Finding the biaxial strain in the (100) plane that gives Zn2SeS (Cm) a target density

Here we search for the biaxial strain in the (100) plane that brings the density of Zn2SeS (Cm) to 4.55 g/cm³ within 0.01 g/cm³, using MACE-MPA-0 in MACE 0.3.16. Our choice is restricted to -1, -0.5, 0, +0.5 and +1 %, because these are the only settings at which a run can be done.

We begin with 0 %, which gives 4.58 g/cm³. So far the result is too high. We know that stretching a crystal usually lowers its density, and this tells us which side to move to. The next setting is +1 %, and it gives 4.52 g/cm³. From the last two runs, a straight line suggests +0.50 %. We take the nearest available setting, +0.5 %, and obtain 4.55 g/cm³. That is within the tolerance, and the search ends here.